The task is to find the biaxial strain in the (001) plane at which NiSi (Pmmn) has a density of 5.84 g/cm³, within 0.02 g/cm³. Each trial is a PBE calculation in VASP 6.6.1. The calculations can be carried out only at the following settings: 0, +1.2, +2.4 and +3.6 %.

The opening run is made at 0 %, and it returns 6.15 g/cm³. Our value is too high at this stage. Since stretching a crystal usually lowers its density, the next setting to try is +2.4 %, and it gives 5.94 g/cm³.

From a linear estimate, about +3.5 % should hit the target. The closest available setting is +3.6 %, and its result is 5.83 g/cm³. The value is now close enough to 5.84 g/cm³, and no further runs are needed.